Search for the biaxial strain in the (11-20) plane that brings the mean nearest-neighbour distance of MnZnSe2 (P3m1) to 2.4969 Å, within 0.0010 Å. The values are calculated with MACE-MPA-0 in MACE 0.3.16. The set of possible settings is fixed. It consists of -2.4, -1.6, -0.8 and 0 %.

Start at 0 %. Result: 2.5126 Å.

Because stretching a crystal usually moves its atoms apart and the current value is too high, the next setting to try is −1.6 %. This yields 2.4964 Å. The result is close enough to the target 2.4969 Å. No further run is needed.